## Screening of crystals of space group I-4m2 by band gap

Calculations with WC in FLEUR MaX-R8.1 were performed for one candidate at a time, in order to identify among 11 crystals of space group I-4m2 one whose band gap is 1.461 eV, within 0.050 eV. The geometries were taken from an earlier relaxation with PBEsol. The mean atomic mass of each candidate is already known and is listed below.

| candidate | mean atomic mass (u) |
|---|---|
| GeSnO4 | 42.6 |
| InCoAgAu | 119.6 |
| AlGa2SbAs2 | 73.0 |
| SnBi | 163.8 |
| AlCoNiCu | 52.0 |
| SiSn | 73.4 |
| Si9Sn | 37.1 |
| Al2GaP3 | 36.1 |
| VWC | 82.3 |
| YSc2InN4 | 43.7 |
| Al3As2P | 43.6 |

Among crystals of space group I-4m2, a higher mean atomic mass has been found in earlier results to go mostly with a smaller band gap, and the choice of candidates was guided accordingly.

A value of 0.000 eV was obtained for the first candidate, VWC.

A crystal with a lower mean atomic mass was needed after this low value, and Al2GaP3, at 36.1 u, was calculated, giving 1.458 eV.

The result matches the target of 1.461 eV, and the search among the crystals was ended.